We look for a crystal with a Young's modulus of 16.8 GPa, allowing 1.0 GPa. There are 12 candidates, all crystals of space group Pm-3m that contain fluorine. The calculations use PET-OMAD-S in UPET, one candidate at a time.

Each candidate has a known mean nearest-neighbour distance from earlier calculations. See the table.

```json
[
  {"candidate": "CsLi3F4", "mean nearest-neighbour distance (Å)": 2.5364},
  {"candidate": "Ba3CdF8", "mean nearest-neighbour distance (Å)": 2.4798},
  {"candidate": "Na4Br3F", "mean nearest-neighbour distance (Å)": 2.8693},
  {"candidate": "Cs4ClF3", "mean nearest-neighbour distance (Å)": 3.1469},
  {"candidate": "CsK3F4", "mean nearest-neighbour distance (Å)": 2.7672},
  {"candidate": "Cs3KF4", "mean nearest-neighbour distance (Å)": 2.9167},
  {"candidate": "Rb4IF3", "mean nearest-neighbour distance (Å)": 3.1888},
  {"candidate": "Rb4BrF3", "mean nearest-neighbour distance (Å)": 3.0563},
  {"candidate": "Rb4ClF3", "mean nearest-neighbour distance (Å)": 2.9787},
  {"candidate": "Na4IF3", "mean nearest-neighbour distance (Å)": 2.7125},
  {"candidate": "Rb4I3F", "mean nearest-neighbour distance (Å)": 3.5368},
  {"candidate": "K4ClF3", "mean nearest-neighbour distance (Å)": 2.8280}
]
```

We choose by mean nearest-neighbour distance. For crystals of space group Pm-3m that contain fluorine, a larger mean nearest-neighbour distance has mostly gone with a lower Young's modulus.

First candidate: K4ClF3. Result: 35.4 GPa.

The result is above the target. We pick a crystal with a larger mean nearest-neighbour distance. This is Rb4IF3, at 3.1888 Å. It gives 24.2 GPa.

A straight line through the last two results puts the target at a mean nearest-neighbour distance of about 3.4272 Å. Of those left, Rb4I3F comes nearest, with 3.5368 Å. It gives 16.4 GPa.

The result meets 16.8 GPa. This is the crystal we sought, found after three runs.